**Finding the strain along [110] under uniaxial stress that gives CdSe (zinc blende) the uniaxial stress we want**

Our task is to find the strain along [110] under uniaxial stress at which CdSe (zinc blende) has a uniaxial stress of -1.1 GPa, within 0.2 GPa. We shall do this by running bond-order calculations in LAMMPS 22 Jul 2025. You cannot pick any setting you like, though. A run can be carried out at -3, -1.5, +1.5 and +3 % only.

Starting at -3 %, we obtain -2.0 GPa.

So far the value is too low. Since more stretching needs more tensile stress, the next setting to try is -1.5 %, which gives -1.0 GPa.

That falls within the tolerance, and the search is complete.